# Finding the strain along [1-100] under uniaxial stress that gives TiS2 (CdI2 type) a target uniaxial stress

The target is a uniaxial stress of 1.666 GPa for TiS2 (CdI2 type), with a tolerance of 0.300 GPa. We vary the strain along [1-100] under uniaxial stress and compute each setting with PBE+D3(BJ) in the unnamed plane-wave code. Runs are possible only at -2.4, -1.2, +1.2 and +2.4 %, and the search therefore stays within this set.

The first run, at -1.2 %, gives -1.682 GPa.

So far the value is too low. We know that more stretching needs more tensile stress. The next run therefore uses +2.4 % and returns 3.163 GPa.

A straight line through the last two runs reaches the target at about +1.3 %. The nearest available setting is +1.2 %, and it gives 1.612 GPa.

That meets the tolerance, so no further run is needed.

All runs from this protocol appear below, in the order we carry them out.

```
strain (%)	uniaxial stress (GPa)
-1.2	-1.682
2.4	3.163
1.2	1.612
```